Which biaxial strain in the (111) plane gives LaAlO3 (cubic perovskite) an in-plane stress of 9.1 GPa? The tolerance is 0.9 GPa. Runs with PET-OMAD-S in UPET 0.3.1 settle this. Only the settings -2, -1, +1 and +2 % are available for runs.

A first calculation at -1 % yields -4.5 GPa.

The result up to now is too low. The relevant fact is that more stretching needs more tensile stress. This points toward +1 %. At +1 % the value is 4.4 GPa.

Drawing a straight line through the last two results gives about +2.1 %. The closest setting available is +2 %. It yields 8.5 GPa.

The result matches the target of 9.1 GPa within the tolerance. The search stops after three runs.